The task is to find a crystal with a minimum optical phonon frequency of 101 cm⁻¹ among 10 crystals of space group F-43m that contain gold. A result within 2 cm⁻¹ counts. We run PET-OMat-S in UPET 0.3.1, one candidate at a time.

From earlier calculations, we have the following values of mean nearest-neighbour distance.

| candidate | mean nearest-neighbour distance (Å) |
|---|---|
| InAuPdSn | 2.992 |
| ZnNiAuRh | 2.634 |
| LiCdAuSn | 2.958 |
| LiAlCuAu | 2.638 |
| LiTlCuAu | 2.797 |
| LiGaCuAu | 2.659 |
| GaCo4AuS8 | 2.275 |
| ZnNiAuPt | 2.657 |
| LiInCuAu | 2.746 |
| Mg2AuGe | 2.909 |

We can use a trend seen in crystals of space group F-43m that contain gold. Those with a larger mean nearest-neighbour distance mostly have a lower minimum optical phonon frequency.

1. The first candidate is LiTlCuAu. Its minimum optical phonon frequency comes out at 73 cm⁻¹.
2. To bring the value up, the next candidate has a smaller mean nearest-neighbour distance: ZnNiAuRh (2.634 Å). The result is 118 cm⁻¹.
3. A linear estimate gives a mean nearest-neighbour distance of about 2.696 Å. We choose LiGaCuAu, whose mean nearest-neighbour distance of 2.659 Å is the closest remaining. The calculation gives 101 cm⁻¹.

This crystal is the one we were looking for.